## Finding the strain along [100] under uniaxial stress that gives La2Ga8Co (P4/mmm) the wanted density

This search concerns La2Ga8Co (P4/mmm). We want the strain along [100] under uniaxial stress at which its density is 6.944 g/cm³, within 0.008 g/cm³. All runs use PBEsol in GPAW 26.7.0. Pick the setting from this list: -2, -1, 0, +1 and +2 %. Other values cannot be run.

At 0 %, the first run gives 7.030 g/cm³. So far the result is too high. We use a known fact here: stretching a crystal usually lowers its density. This points to +2 %, which gives 6.948 g/cm³. We are close enough to 6.944 g/cm³ now, so we stop. In total we made two runs.